We want the strain along [100] under uniaxial stress at which Na2CaIN (P4/mmm) has a mean nearest-neighbour distance of 2.6330 Å, give or take 0.0010 Å. The runs below use PBE in VASP. Only the following settings are available for the runs: -3, -1.5, 0, +1.5 and +3 %.

The run at -1.5 % is the starting point, and it yields 2.6203 Å. The value so far is too low. Since stretching a crystal usually moves its atoms apart, the next setting to try is +1.5 %, and that gives 2.6309 Å. We moved toward the target but didn't reach it, so I continued to +3 %, which gives 2.6333 Å. The result is within the tolerance around the target, which ends the search after three runs.